Calculations with PBEsol, carried out in VASP 6.6.1, were used to determine the share of Al replaced by Sc at which the mean nearest-neighbour distance of AlBN2 (P3m1) equals 1.6417 Å within 0.0020 Å. Results exist for the settings 0, 33.3, 66.7 and 100 % only. Intermediate settings were not computed.

The run at 33.3 %, the first of the series, gives 1.6539 Å. As the result exceeds the target and its dependence is not yet known, a further run is made at 66.7 %. It gives 1.6697 Å.

A straight line through the last two runs reaches the target at about 8 %. The nearest available setting is 0 %, which gives 1.6413 Å. This value lies within the tolerance of the target, and the search stops after three runs.